I looked for the isotropic strain at which ZnSiP2 (chalcopyrite) has a band gap of 1.00 eV, within 0.01 eV. The runs used LDA in the unnamed plane-wave code. Keep in mind that the settings are limited to -3, -2.25, -1.5, -0.75 and 0 %.

I started at 0 %. That gave 1.11 eV. The value from the first run was too high, and that run already used an extreme setting. So the search can only go one way. -1.5 % comes next and gives 1.00 eV. This lies within the tolerance of the target. The search took two runs.